The electron affinity is to be calculated, candidate by candidate, for 13 films that contain oxygen until one matches 5.124 eV within 0.100 eV. All runs use LDA in CP2K. The structures used here were obtained from an earlier relaxation with r2SCAN. The table lists the band gap for every candidate, taken from previous calculations.

| candidate | crystal structure | film | band gap (eV) |
|---|---|---|---|
| ScGaO3(001) | Pnma | 5.0 Å | 2.846 |
| Ti2N2O(010) | Cc | 7.7 Å | 1.618 |
| La2ZnNiO6(11-20) | R-3 | 8.2 Å | 0.410 |
| LaCO(010) | C2/m | 7.9 Å | 2.825 |
| CdHClO(11-20) | P6_3mc | 5.5 Å | 2.725 |
| ScOF(010) | P2_1/c | 5.1 Å | 2.814 |
| ZnO(110) | zinc blende | 6.4 Å | 1.345 |
| Al2Ga2GeO8(001) | C2/m | 22.9 Å | 1.442 |
| TiO2(001) | C2/m | 18.8 Å | 2.418 |
| MgCd3O4(010) | Amm2 | 12.9 Å | 0.565 |
| Al2O3(100) | C2/m | 17.2 Å | 4.376 |
| NaSbO3(11-20) | R-3 | 10.7 Å | 1.967 |
| CaMoO4(001) | I4_1/a | 5.7 Å | 3.540 |

For films that contain oxygen, a smaller electron affinity has mostly been found together with a larger band gap, and the selection relies on this.

Starting with Al2O3(100), we obtain an electron affinity of 2.697 eV.

Too low: the next candidate needs a smaller band gap. TiO2(001), at 2.418 eV, yields 4.829 eV.

A linear estimate from the last two results places the target near a band gap of 2.147 eV. The closest remaining candidate, NaSbO3(11-20) at 1.967 eV, yields 5.171 eV.

The search concludes with this crystal, which matches the target.